The volume per atom of 10 crystals of three elements is calculated one by one with PBE in VASP 6.6.1 until one comes within 0.20 Å³ of 16.21 Å³.

The mean atomic mass of each candidate is already known and is listed below.

```
candidate,structure,mean atomic mass (u)
DyVB4,Pbam,43
CaZnF4,I4_1/a,30
Ba3Ge2Pb7,C2/m,167
MgHfZn4,F-43m,77
Hf2TaC3,P-3m1,96
TaVGe2,R-3m,94
Ru2SiGe,Heusler,76
Nb4Mn4As7,Fmm2,74
AlGa4Ni,I4/mcm,61
ZrNbN2,R-3m,53
```

Since earlier results for crystals of three elements show a higher mean atomic mass mostly going with a larger volume per atom, the mean atomic mass is used to guide the choice. The search starts with TaVGe2, which gives a volume per atom of 17.14 Å³. With the value too high, a candidate with a lower mean atomic mass follows. MgHfZn4, whose mean atomic mass is 77 u, gives 16.60 Å³. According to a straight line through the last two results, a mean atomic mass of about 65 u should meet the target. The closest of the remaining crystals is AlGa4Ni, with 61 u, which gives 16.17 Å³. This matches the target of 16.21 Å³, so the search stops with this crystal.